The question is at which strain along [0001] under uniaxial stress the volume per atom of CsGa7 (R-3m) reaches 23.6 Å³, within 0.1 Å³. It is answered by calculations with r2SCAN in GPAW. At settings other than -1, 0, +1 and +2 %, no runs could be done.

The first run, at −1 %, gives 23.1 Å³.

It is known that stretching a crystal usually gives it more volume. With the current value too low, the search therefore moves to +1 %, where the result is 23.4 Å³.

A straight line through the last two runs reaches the target at about +2.3 %. The nearest available setting is +2 %, which gives 23.6 Å³.

Since this value satisfies the tolerance, the search terminates after three runs.